# Biaxial strain in the (0001) plane as a means of setting the band gap of Li2TaNbO6 (R-3)

We determine the biaxial strain in the (0001) plane at which the band gap of Li2TaNbO6 (R-3) reaches 4.669 eV to within 0.008 eV, using HSE06@PBE calculations performed with GPAW. The crystal structures were relaxed beforehand with PBE. Runs could be performed exclusively at -1.5, 0, +1.5 and +3 %, and no intermediate settings were considered.

At +3 %, the first result is 4.598 eV. A result that is too low at the outermost setting leaves only one direction open. The subsequent run therefore used 0 %, for which the value was 4.725 eV. A linear estimate based on the last two runs places the target near +1.3 %. The closest available setting is +1.5 %, which yields 4.671 eV. The result agrees with the target of 4.669 eV within the tolerance, which concludes the search.